The aim is to find, among 8 crystals of three elements, one whose Debye temperature equals 535.0 K within 10.0 K. Candidates are calculated one at a time with PET-OMat-S+D3(BJ), using UPET.

Earlier calculations provide the volume per atom of each candidate, listed as follows.

```
candidate,structure,volume per atom (Å³)
Ga2AsP,R3m,21.524
AlGa4Sb5,R3m,28.870
LaScSe3,Pnma,25.044
ZnSiN2,R-3m,8.555
CdHg5S6,P31m,25.848
Li2HCl,R-3m,12.273
Hg2SeS,Cc,27.719
LiZnP,half-Heusler,14.950
```

Among crystals of three elements, a larger volume per atom mostly goes with a lower Debye temperature, according to earlier results. The search uses this trend. As the first candidate, CdHg5S6 has a Debye temperature of 167.9 K. Being below the target, the result calls for a smaller volume per atom. The next candidate, Li2HCl at 12.273 Å³, gives 535.7 K. This matches the target of 535.0 K, so the search ends with this crystal.